Locating a crystal of required minimum direct gap among crystals that contain aluminium

Problem: from 13 crystals that contain aluminium, find a crystal with a minimum direct gap of 2.01 eV (tolerance 0.20 eV). The minimum direct gap is computed with mBJ in VASP for one candidate at a time. The structures were not relaxed with the method used here but were obtained earlier with PBEsol. For all candidates the mean atomic mass is known in advance:

| candidate | structure | mean atomic mass (u) |
|---|---|---|
| Al2GaN3 | Immm | 28 |
| ScAlB2N4 | Pm | 19 |
| ScAlGaInO6 | R3 | 35 |
| Al6SbAsP4 | Cm | 40 |
| AlIn3S4 | I-42m | 62 |
| Al3GaSb4 | P-43m | 80 |
| LiAlO2 | P4_12_12 | 16 |
| AlInP2 | P-4m2 | 51 |
| Al5InN6 | P3m1 | 28 |
| Al2Ga2Bi2Se9 | Pbam | 88 |
| InAlN2 | Pmn2_1 | 42 |
| Al2GaInO6 | P-3m1 | 33 |
| YScAl2O6 | Imm2 | 28 |

For crystals that contain aluminium, earlier results suggest that a higher mean atomic mass usually comes with a smaller minimum direct gap, so the choice follows that trend.

The first candidate is AlIn3S4. Its minimum direct gap comes out as 0.56 eV. This is too low, so a crystal with a lower mean atomic mass is taken next: InAlN2, with 42 u. It gives 2.04 eV. The search ends here after two runs: this crystal meets the target.